The target is a volume per atom of 41.74 Å³, with a tolerance of 0.60 Å³, among 12 crystals of four elements. Each candidate is calculated separately with PBE in VASP.

Every candidate has a known mean atomic mass, shown in the following table.

```json
[
  {"candidate": "Sc2GaInO6 (P-6m2)", "mean atomic mass (u)": 37},
  {"candidate": "Cs2LiGaI6 (P4/mmm)", "mean atomic mass (u)": 110},
  {"candidate": "Sc2Ga3BN6 (Cm)", "mean atomic mass (u)": 33},
  {"candidate": "VBi2PO8 (I-4)", "mean atomic mass (u)": 52},
  {"candidate": "Hf2WSiO8 (I-4m2)", "mean atomic mass (u)": 58},
  {"candidate": "Ni2Pt2Si3Ge (Pm)", "mean atomic mass (u)": 83},
  {"candidate": "NaLiTa2O4 (P-3m1)", "mean atomic mass (u)": 57},
  {"candidate": "Sc2Ga2SiO8 (C2/m)", "mean atomic mass (u)": 30},
  {"candidate": "GaIn3SbP3 (R3m)", "mean atomic mass (u)": 79},
  {"candidate": "YSc4AlN6 (Cm)", "mean atomic mass (u)": 32},
  {"candidate": "Cd3CoSe3S (Amm2)", "mean atomic mass (u)": 83},
  {"candidate": "Y3AlInN5 (Cm)", "mean atomic mass (u)": 48}
]
```

The choice follows a trend seen in earlier results for crystals of four elements: those with a higher mean atomic mass mostly have a larger volume per atom as well.

The search begins with Y3AlInN5, which gives 14.07 Å³.

The last result lies below the target. Going to a higher mean atomic mass, the choice is Cs2LiGaI6 with 110 u, giving 41.98 Å³.

The value is acceptably close to 41.74 Å³, which makes this crystal the answer.